Target: a density of states near the Fermi level of 0.63 states/eV per atom, within 0.03 states/eV per atom, among 11 crystals that contain cobalt. Candidates are computed one by one using PBE in Quantum ESPRESSO 7.5.

From earlier calculations, the candidates have the following mean nearest-neighbour distances:

```
candidate   structure  mean nearest-neighbour distance (Å)
CoAs2            Pnnm                               2.3571
CoRuMo2Si2       Pmmm                               2.4273
GaCo        CsCl type                               2.4968
Ta2Co          I4/mcm                               2.5711
Al3CoCu          P3m1                               2.4321
CoNi2Pd        P4/mmm                               2.4988
FeCoB2          I-4m2                               1.9545
YHfCoNi        Pmc2_1                               2.6132
AlCoCu2          P2/m                               2.4752
Fe3Co2Ni        P-3m1                               2.4563
CoRu4            R-3m                               2.6304
```

Among crystals that contain cobalt, a larger mean nearest-neighbour distance has mostly gone with a higher density of states near the Fermi level in earlier results. The choice follows this.

1. Starting with AlCoCu2, the density of states near the Fermi level comes out as 0.56 states/eV per atom.
2. Too low. Next is CoNi2Pd, with the larger mean nearest-neighbour distance of 2.4988 Å, giving 1.12 states/eV per atom.
3. Above the target, hence GaCo next, whose mean nearest-neighbour distance of 2.4968 Å is smaller. Result: 0.63 states/eV per atom.

That matches 0.63 states/eV per atom within tolerance, and this crystal is the one looked for, found after three runs.